Suppose we want a crystal with an elastic constant C11 of 402.93 GPa, give or take 10.00 GPa, among 13 crystals of two elements. We calculate the elastic constant C11 of the candidates one by one with MACE-MPA-0, using MACE. The following table gives, for each candidate, the mean nearest-neighbour distance found in earlier calculations.

\begin{tabular}{lrr}
\hline
candidate & structure & mean nearest-neighbour distance (Å) \\
\hline
LiBr & rock salt & 2.764 \\
Fe4C & Pm-3m & 2.039 \\
La4Sn3 & I-43d & 3.269 \\
Cu7Mo6 & R-3m & 2.495 \\
LaGe3 & Cu3Au type & 3.148 \\
CaAl6 & Pm-3m & 2.735 \\
ZnO & wurtzite & 2.003 \\
CoCu & R-3m & 2.501 \\
BN & wurtzite & 1.560 \\
Al5Co & R-3c & 2.712 \\
SiGe11 & P3m1 & 2.458 \\
Fe3Co2 & I4/mmm & 2.471 \\
Al5Ni & P4/mmm & 2.660 \\
\hline
\end{tabular}

For crystals of two elements, earlier results show that the mean nearest-neighbour distance and the elastic constant C11 mostly move in opposite directions, so that a larger mean nearest-neighbour distance goes with a lower elastic constant C11. We used this trend to pick the next candidate.

The calculation for CoCu, the first candidate, gives 331.05 GPa.

This is too low, so we next take a crystal with a smaller mean nearest-neighbour distance: SiGe11, whose mean nearest-neighbour distance is 2.458 Å. It gives 139.75 GPa.

Against the rule of thumb, SiGe11 takes us further from the target. The mean nearest-neighbour distance is clearly not the whole story, but the search goes on. Since we are below the target, we look for a smaller mean nearest-neighbour distance. For Fe4C it is 2.039 Å, and the result is 404.40 GPa.

This crystal is therefore the one we set out to find, with 402.93 GPa as the target, and no further candidates needed checking.